### The density of crystals that contain arsenic: looking for a match

One at a time, 9 crystals that contain arsenic are examined with LDA in VASP to find a crystal whose density comes to 4.640 g/cm³, within 0.100 g/cm³. For each candidate, the mean atomic mass is available in advance, as shown here.

```
candidate      structure  mean atomic mass (u)
GaInAsN             P3m1                    68
TaNb3Bi2As2         Pmm2                   128
GaAs         zinc blende                    72
Zn2Si2SbAs3           C2                    67
GaAlAs2           Pmc2_1                    62
NiAs2               C2/c                    70
Zn2AsBr              R3m                    71
Al2In2AsP3          Pmm2                    56
Al4AsP3             Amm2                    34
```

For crystals that contain arsenic, earlier work suggests a general tendency: where the mean atomic mass is higher, the density is mostly higher as well. The search makes use of this.

For Zn2AsBr, the first crystal examined, the result is 5.020 g/cm³. The last result lies above the target, which points to a crystal with a lower mean atomic mass. Zn2Si2SbAs3, at 67 u, produces 4.981 g/cm³. Since the value is too high, the next candidate should have a lower mean atomic mass. GaAlAs2, with 62 u, gives 4.589 g/cm³. That matches the target of 4.640 g/cm³, so this crystal is the one being looked for.